Question: at which strain along [0001] under uniaxial stress does the volume per atom of MgHgS2 (P3m1) reach 24.78 Å³, within 0.02 Å³? Calculations with PBE in VASP are used to find out. The available settings are -2, -1, 0, +1 and +2 %, and no others can be run.

At 0 % the result is 24.98 Å³.

Current value too high. As stretching a crystal usually gives it more volume, -1 % is the setting to try now. It gives 24.88 Å³.

A straight line through the last two runs reaches the target at about -2.0 %. The nearest available setting is -2 %, which gives 24.77 Å³.

Close enough to 24.78 Å³. Stopped after three runs.